Among 11 crystals of four elements, the search is for a crystal with a shear modulus of 33.8 GPa, within 2.0 GPa, and the candidates are taken one by one and calculated with SevenNet-l3i5 using SevenNet 0.13.0. As a starting point, the table below collects the volume per atom of each candidate, as obtained in earlier calculations.

```
candidate            volume per atom (Å³)
Zr2ZnNiGe2 (Immm)                    16.7
Al5InSb2As4 (Pmm2)                   26.8
CoNi2SO6 (R3)                         9.7
HfIrRu2O8 (P2/m)                     11.3
Mg2ZnCdSe4 (P4/mmm)                  21.4
K6TaNbO16 (C2)                       16.1
Ti2NbCr2N5 (R3m)                      9.5
ZrHfNb2O8 (C222)                     14.1
CoNiIrMo (Pmmm)                      12.8
ScAlCu2O4 (C2/m)                     11.6
LiFeS2O8 (C2/m)                      12.2
```

The choice of candidates is guided by earlier results for crystals of four elements, in which the shear modulus is mostly lower where the volume per atom is larger.

1. The first candidate is Ti2NbCr2N5, and its shear modulus is calculated to be 73.0 GPa.
2. The result lies above the target, so the next candidate should have a larger volume per atom. This is Zr2ZnNiGe2, whose volume per atom is 16.7 Å³, and it yields 47.7 GPa.
3. The last two results, joined by a straight line, point to a volume per atom of about 20.7 Å³. The search therefore continues with Mg2ZnCdSe4, whose volume per atom of 21.4 Å³ is the closest among those left, and obtains 30.4 GPa.

Across the three runs carried out, no crystal met the requirement. The guiding rule and the values already obtained indicate that the desired volume per atom should lie between 16.7 Å³ and 21.4 Å³, and because none of the untried candidates falls inside these bounds, the search was brought to an end. The nearest value was found for Mg2ZnCdSe4, namely 30.4 GPa.